# Searching crystals that contain lithium for a wanted band gap

The question is which of 14 crystals that contain lithium has a band gap of 3.13 eV, to within 0.20 eV. To answer it, we calculate the band gap candidate by candidate, using LDA in SIESTA.

Each candidate's formation energy is known from earlier calculations, as shown in this table:

| candidate | structure | formation energy (eV/atom) |
|---|---|---|
| LiSbTe2 | R-3m | -0.4620 |
| Li3PS4 | I-42m | -1.0515 |
| LiSbS2 | Pmmm | -0.6079 |
| LiSc2Ir | Heusler | -0.6846 |
| LiAu3O2 | R-3m | -0.5578 |
| NaLi3S2 | Pn-3m | -1.3638 |
| LiInNCl | R3m | -1.0622 |
| LiHO | P4/nmm | -1.8177 |
| Li6IBrCl4 | Cmmm | -1.9843 |
| Li4RhH4 | I4/m | -0.5868 |
| LiZr4CuSb6 | I-42m | -0.5371 |
| Li5In4 | P-3m1 | -0.3785 |
| LiMg7 | P-6m2 | -0.0173 |
| Li2PbAsP | P4mm | -0.1145 |

Earlier results for crystals that contain lithium show that those with a higher formation energy mostly have a smaller band gap. We use this to guide our choice. First we calculate Li6IBrCl4 and get a band gap of 5.18 eV. To bring the value down, we go to a crystal with a higher formation energy: NaLi3S2, at -1.3638 eV/atom. This gives 3.43 eV. The linear estimate from the last two results is a formation energy of about -1.2574 eV/atom. Among those left, LiInNCl is nearest at -1.0622 eV/atom, and its result is 1.31 eV. Here the search comes to an end without a hit. To see why, look at the range: based on what we have computed and the rule behind the search, the formation energy should sit between -1.3638 eV/atom and -1.0622 eV/atom. Every candidate still left lies outside it. Of the crystals we did compute, NaLi3S2 came closest, with 3.43 eV.